Target: a volume per atom of 14.22 Å³ for TaNbC (P-3m1), within 0.03 Å³. Setting: biaxial strain in the (11-20) plane. Method: PBE in the unnamed code. Calculations are available only at -1.5, -0.75, 0, +0.75 and +1.5 %.

At 0 %, the result is 14.08 Å³. The current result is too low. It is known that stretching a crystal usually gives it more volume. The search therefore moves to +0.75 %, which gives 14.22 Å³. This value is close enough to 14.22 Å³. The search is complete after two runs.